## The pressure at which PbSe (rock salt) attains a prescribed Debye temperature

The question is at which pressure the Debye temperature of PbSe (rock salt) reaches 212.67 K, within 0.60 K. It is answered by calculations with PBE in Quantum ESPRESSO. At settings other than 0, 2, 4, 6 and 8 GPa, no runs could be done.

Starting at 6 GPa, one obtains 213.78 K.

This value is too high. Since a single run does not indicate in which direction to proceed, a second run is made at 4 GPa. It gives 210.74 K.

No available setting meets the tolerance. The target of 212.67 K lies between the results for the neighbouring settings 4 GPa and 6 GPa, of which 6 GPa comes closer, at 213.78 K. A straight line through the two results reaches the target near 5.3 GPa.